The biaxial strain in the (111) plane giving a minimum direct gap of 3.80 eV ± 0.01 eV for CsI (rock salt) is sought. Runs are made with PBEsol in Quantum ESPRESSO 7.5. Runs are possible only at the following settings: 0, +1, +2 and +3 %.

The search begins at +1 %, which gives 3.88 eV. Too high, but one run does not show which way to go. At 0 %, 3.92 eV is obtained. By a straight line through the two latest results, the target lies at about +3.0 %. The run at +3 %, nearest to it, gives 3.81 eV. The value is within the tolerance, and the search was stopped here, after three runs.

All runs are collected below in the order performed.

| strain (%) | minimum direct gap (eV) |
|---|---|
| 1 | 3.88 |
| 0 | 3.92 |
| 3 | 3.81 |